The aim is to find the biaxial strain in the (100) plane at which CsP2H5O8 (P-1) has a minimum direct gap of 7.682 eV (tolerance 0.008 eV). Calculations were run with HSE06 in VASP. The crystal structures had been relaxed beforehand with r2SCAN, not with the method used for these calculations. The available settings are limited to -1.5, 0, +1.5 and +3 %.

At 0 %, the starting point, the result is 7.698 eV. Too high so far. To establish the direction, a second point is taken at +3 %, which yields 7.594 eV.

Since the results at 0 % and +3 % bracket the target, the next run is at +1.5 %, which gives 7.656 eV. Neither 0 % nor +1.5 % gives a result within the tolerance, although 7.682 eV lies between them. Of the two, 0 % is nearer, with 7.698 eV. A linear estimate between the two results puts the target at about +0.6 %.

The table below lists every run described above, in the order in which they were carried out.

```
strain (%),minimum direct gap (eV)
0,7.698
3,7.594
1.5,7.656
```